This section determines, by PBE calculations in VASP, the biaxial strain in the (001) plane that brings the mean nearest-neighbour distance of AlB2PN2 (I-4m2) to 1.7656 Å with a tolerance of 0.0020 Å. Only the settings -2.4, -1.2, 0, +1.2 and +2.4 % are available for these runs.

The first run, at 0 %, gives 1.7784 Å.

It is known that stretching a crystal usually moves its atoms apart. With the present value too high, the search therefore moves to −1.2 %, which returns 1.7659 Å.

That lies within tolerance of the target of 1.7656 Å, and the search stops after two runs.